At which pressure does the band gap of MoAsBr (R3m) reach 0.24 eV, within 0.01 eV? This is determined by calculations with LDA in CP2K. No settings other than 0, 0.5, 1 and 2 GPa were considered in the calculations.

First, a run at 0 GPa is performed, giving 0.34 eV. A value that was too high was obtained in the first run, which used one of the two extreme settings. The remaining candidates all lay on one side, and 1 GPa was taken next. The result was 0.28 eV.

The target is estimated at about 1.67 GPa by a straight line through the two latest runs. The nearest setting that can be used is 2 GPa, and it gives 0.24 eV. The deviation from the target is within the tolerance. The search was therefore closed.